Exercise: at which biaxial strain in its plane does the mean nearest-neighbour distance of HfSe2 (single layer) reach 2.6905 Å, within 0.0010 Å? We answer this with calculations using PBE in CP2K 2026.2. Only the following settings can be computed: -1, -0.5, 0, +0.5 and +1 %.

The first setting is 0 %. The value there is 2.7016 Å. The value so far is too high. We know that stretching a crystal usually moves its atoms apart. So the next setting is −1 %, on the side this points to. It gives 2.6902 Å. The result lies within the tolerance. We are done after two runs.